## Data on HfTaSnTe6 (P3m1): strain along [1-100] under uniaxial stress and the resulting uniaxial stress

The question is which strain along [1-100] under uniaxial stress gives HfTaSnTe6 (P3m1) a uniaxial stress of -0.94 GPa, within 0.20 GPa. It is answered by calculations with rev-vdW-DF2, carried out in CP2K 2026.2. Calculations are available only at the following settings: -3, -1.5, +1.5 and +3 %.

A first calculation at +3 % gives 1.86 GPa. As the result to date is too high, and because more stretching needs more tensile stress, the search moves to +1.5 %. This gives 0.95 GPa.

A straight line through the last two runs reaches the target at about -1.6 %. The nearest available setting is -1.5 %, which gives -0.97 GPa. That is close enough to -0.94 GPa, and no further runs are made. In total three runs were needed.